## Films with (100) faces that contain phosphorus: screening by minimum direct gap

Candidates are 13 films with (100) faces that contain phosphorus. Want minimum direct gap at 0.89 eV, within 0.05 eV. PBE in GPAW 26.7.0, one at a time. Below is the mean nearest-neighbour distance for every candidate, taken from earlier calculations.

| candidate | crystal structure | film | mean nearest-neighbour distance (Å) |
|---|---|---|---|
| In3AsP2(100) | I-4m2 | 6.4 Å | 2.5835 |
| Na3PSe4(100) | P-42_1c | 18.4 Å | 2.5170 |
| BaZnPF(100) | P4/nmm | 4.2 Å | 2.4775 |
| In5AsP4(100) | Imm2 | 6.4 Å | 2.5670 |
| Al5AsP4(100) | I-4 | 13.2 Å | 2.3691 |
| Li3PS4(100) | I-42m | 11.2 Å | 2.1758 |
| Li3PSe4(100) | I-42m | 8.9 Å | 2.3244 |
| In2AsP(100) | Pmn2_1 | 6.4 Å | 2.5869 |
| In5As2P3(100) | Imm2 | 8.6 Å | 2.5733 |
| Al3AsP2(100) | I-4m2 | 3.9 Å | 2.3289 |
| LiBeP(100) | P4/nmm | 5.4 Å | 2.2762 |
| Al2GaP3(100) | I-4m2 | 7.7 Å | 2.3580 |
| Ga2AsP(100) | Pmn2_1 | 3.9 Å | 2.3679 |

Earlier results on films with (100) faces that contain phosphorus: as the mean nearest-neighbour distance rises, the minimum direct gap mostly falls. A larger mean nearest-neighbour distance usually means a smaller minimum direct gap. This guides which candidate to try.

Run 1 is Al2GaP3(100). Its minimum direct gap comes out at 1.78 eV.

Too high. Next comes In2AsP(100), whose mean nearest-neighbour distance is larger at 2.5869 Å. Its result is 0.63 eV.

From the last two results, a straight line points to a mean nearest-neighbour distance of about 2.5351 Å. Ran Na3PSe4(100) (2.5170 Å): 1.29 eV.

Linear estimate for mean nearest-neighbour distance: 2.5594 Å. In5AsP4(100) is closest among those left, with 2.5670 Å. Value 0.84 eV.

This is the crystal we were looking for. The search ends.